Among 12 crystals that contain gallium, a crystal with a formation energy of -0.3518 eV/atom within 0.0300 eV/atom is sought. The formation energy is obtained for one candidate after another from r2SCAN calculations in the unnamed plane-wave code. The candidates and their volume per atom, as obtained in earlier calculations, are listed in the table below.

| candidate | structure | volume per atom (Å³) |
|---|---|---|
| CaAl2Ga2 | P-3m1 | 22.353 |
| Al3Ga2InAs5P | Cm | 23.275 |
| AlGa2InP4 | R3m | 21.663 |
| Ga3InO6 | R3 | 10.347 |
| Ga3InSbP3 | Pmm2 | 23.522 |
| Ga4Bi2AsP | Cm | 26.512 |
| Ga7BAs8 | Pm | 21.423 |
| AlGa2N3 | R3 | 11.050 |
| Sr4Al3GaSi4H4 | P3m1 | 19.036 |
| AlGaBAs3 | P3m1 | 19.798 |
| ScGaN2O8 | P-4 | 11.975 |
| Al2GaCd3Sb3Te3 | Cm | 31.953 |

Among crystals that contain gallium, a larger volume per atom has in earlier results mostly gone with a higher formation energy. The choice of candidates is guided accordingly.

The first candidate is Ga4Bi2AsP, whose formation energy comes out as -0.1496 eV/atom.

With the result too high, a candidate with a smaller volume per atom is selected, namely Ga3InSbP3 at 23.522 Å³. It yields -0.3530 eV/atom.

The search concludes with Ga3InSbP3, whose value of -0.3530 eV/atom is within tolerance of the target of -0.3518 eV/atom.